Task: determine the pressure for which the lattice parameter a of BP (wurtzite) equals 3.1618 Å to within 0.0020 Å, using PET-OMat-S+D3(BJ) calculations in UPET. We may carry out runs at 0, 1.5, 3 and 6 GPa and at no intermediate or additional settings.

At 0 GPa the result is 3.1710 Å. At present the value is too high. It is known that pressure usually shortens the lattice parameters, so the search moves to 3 GPa. This gives 3.1524 Å. Linearly, the target would lie at about 1.5 GPa. The closest setting available is 1.5 GPa. It gives 3.1615 Å. This falls within the tolerance, which ends the search.